BaSe (rock salt): setting the band gap through the choice of pressure

Which pressure brings the band gap of BaSe (rock salt) to 1.74 eV, within 0.01 eV? Calculations with PBEsol in Quantum ESPRESSO can answer this. Please keep in mind that only 0, 1, 2 and 4 GPa can be computed. Intermediate settings are not accessible.

At 0 GPa, the calculation gives 1.79 eV.

Since the starting point was an extreme setting and the result was too high, the search can only move in one direction. The next candidate is 2 GPa, and it yields 1.70 eV.

Linearly, the target would be reached at about 1.1 GPa. The nearest setting available is 1 GPa, and it yields 1.74 eV.

This agrees with 1.74 eV within the tolerance, so no further runs are needed.